Search over pressure for a target mean nearest-neighbour distance in GaCuSeO (R3m)

This entry tracks a search over pressure for GaCuSeO (R3m). The target is a mean nearest-neighbour distance of 2.09 Å within 0.01 Å, and each run uses WC in SIESTA. We can run at 0, 1.5, 3 and 6 GPa, with nothing in between.

The search starts at 0 GPa, which gives 2.13 Å.

Current result is too high, and pressure usually brings the atoms closer together. That points to 3 GPa, which comes out at 2.11 Å.

Fitting a straight line to the last pair of runs points to about 6.0 GPa. At 6 GPa, the nearest setting on offer, the result is 2.09 Å.

This meets the tolerance. Search finished.